Calculations with r2SCAN in the unnamed code were made, one candidate at a time, to find which of 10 crystals that contain zinc reached a band gap of 1.150 eV, within 0.090 eV.

The table below lists the formation energy of the candidates, as obtained in earlier calculations.

```
candidate             formation energy (eV/atom)
Mg2ZnSe2S (I-4m2)                          −1.31
ZnCd3Se4 (P3m1)                            −0.76
ZnCd5Te6 (P31m)                            −0.56
Zn5CdTe6 (P31m)                            −0.56
Zn2CdHg3Se3S3 (P31m)                       −0.54
V2Zn5In (C222)                              0.06
SrZnSi (P6_3/mmc)                          −0.52
ZnCdO2 (P-4m2)                             −1.37
Zn4SeS3 (Pmm2)                             −0.95
ZnCu2O4 (I4_1/amd)                         −0.89
```

In selecting candidates, I relied on the trend found earlier for crystals that contain zinc: those with a higher formation energy mostly showed a smaller band gap.

1. The search began with SrZnSi, which gave 0.000 eV.
2. As the result lay below the target, Zn4SeS3 was taken next for its lower formation energy of −0.95 eV/atom, and it gave 2.349 eV.
3. A straight line through the last two results gave about −0.73 eV/atom for the formation energy at the target. The candidate left closest to this was ZnCd3Se4, at −0.76 eV/atom, and it gave 1.138 eV.

The search therefore ended with this crystal, which came within the tolerance of the target.